## The effective electron mass of crystals of three elements: a targeted search

This protocol describes a search through 11 crystals of three elements for an effective electron mass of 0.474 mₑ, within 0.020 mₑ. The candidates are calculated one by one with CP2K 2026.2 at the PBE+D3 level. Before these calculations, all structures were relaxed with PBEsol.

Earlier calculations already give the minimum direct gap for every candidate. These values are collected in the following table.

```
candidate,minimum direct gap (eV)
Si4GeC5 (P3m1),2.812
AlIn5P6 (Cm),0.990
SnTeO4 (Cmmm),1.766
CaCd2P2 (P-3m1),0.953
CaClF (P4/nmm),5.630
BaClF (P4/nmm),5.386
Si2P2O (Cmc2_1),1.599
SiCO4 (C222_1),6.504
Al5In2P7 (I-4m2),1.488
ZnSiO3 (R32),3.645
SrClF (P4/nmm),5.967
```

Among crystals of three elements, a larger minimum direct gap mostly goes with a larger effective electron mass, as earlier results show. We use this to choose which candidate to calculate. The first candidate is CaClF. Its effective electron mass comes out as 0.643 mₑ. We are above the target and go to a smaller minimum direct gap: the calculation for ZnSiO3, with a minimum direct gap of 3.645 eV, yields 0.319 mₑ. That is too low, so a crystal with a larger minimum direct gap is next: BaClF, with a minimum direct gap of 5.386 eV. It gives 0.545 mₑ. After three runs, the search comes to an end without finding the crystal. With a target of 0.474 mₑ, the results and the guiding rule narrow the minimum direct gap to the range from 3.645 eV to 5.386 eV. None of the candidates not yet computed lies inside it. The result closest to the target was that of BaClF, at 0.545 mₑ.